Which of 13 crystals that contain oxygen has a density of 4.2 g/cm³ within 0.1 g/cm³? To answer this, candidates were calculated one after another using MACE-MPA-0+D3(BJ) as implemented in MACE 0.3.16.

The table below lists the candidates together with their mean atomic mass, which is known in advance.

```
candidate            mean atomic mass (u)
CsLiTa2O6 (Fm-3m)                    59.8
SrCd2O3 (Immm)                       60.1
YSc2InO6 (R3)                        39.0
MgHf2ZnO6 (R3)                       54.3
ZrTi2Pb3O9 (Cmmm)                    63.5
SiO2 (fluorite)                      20.0
Sr2ScNbO6 (P4/mmm)                   40.9
ZrSiGe2O8 (Cmmm)                     32.7
Sc2GaInO6 (P-6m2)                    37.0
Y2GaInO6 (R3)                        45.8
NbAsO5 (P4/nmm)                      35.4
BaSr2Zr3O9 (P4/mmm)                  48.7
LuTaO4 (Cmmm)                        70.0
```

Previous results for crystals that contain oxygen show a general tendency for the density to be higher when the mean atomic mass is higher, and candidates were chosen with this in mind.

1. Starting with LuTaO4, the calculated density is 9.1 g/cm³.
2. The value lies above the target. The next candidate, SiO2, has a lower mean atomic mass of 20.0 u and yields 4.2 g/cm³.

This is the crystal sought, identified after two runs.